The aim is to identify which of 11 crystals that contain oxygen has an effective electron mass of 0.547 mₑ, within 0.080 mₑ. The effective electron mass is calculated for one candidate at a time, using PBEsol in VASP. Earlier calculations provide the band gap for every candidate, as summarised in the following table.

```
candidate      structure  band gap (eV)
Mg2Cd2SiGeO8        Imm2           1.71
La2NiHgO6            R-3           0.97
TiSiO4              Cmmm           1.05
Mg2CdHg3O6          C2/m           1.36
Al4Ag3AuO8          Imm2           0.90
Cs2PNO6               Pm           2.98
BaNaZrNbO6         F-43m           2.33
Sc2TaNbGe4O16         C2           2.98
BaSbO3               R-3           0.58
Sn2Pb4P2O13         Imm2           0.85
KScTi2O6            Amm2           2.40
```

Previous calculations on crystals that contain oxygen show a tendency for the effective electron mass to be larger when the band gap is larger. This tendency informs the choice of the next candidate.

For Mg2Cd2SiGeO8, the first crystal considered, the calculation gives 0.274 mₑ. Since the result falls short of the target, the next candidate should have a larger band gap. BaNaZrNbO6, at 2.33 eV, is selected and yields 0.479 mₑ. The value agrees with the target of 0.547 mₑ within the tolerance, so this crystal is the one being looked for.